For Li2NbBiO6 (R-3), the question is which pressure gives a band gap of 1.47 eV, within 0.02 eV. Calculations with PBEsol, run in VASP, are used to answer it. The crystal structures were relaxed beforehand with PBE, a different method from the one used for the values here. The runs were limited to 0, 2, 4, 6 and 8 GPa, and any answer has to be chosen from among these settings.

Run one is made at 2 GPa. It gives 1.32 eV. The value is below the target. One run alone does not show the direction, so we try 4 GPa next and obtain 1.40 eV.

Drawing a straight line through the last two points gives about 5.8 GPa for the target. The nearest setting we can use is 6 GPa. It gives 1.47 eV. This is close enough to 1.47 eV to stop, after three runs in total.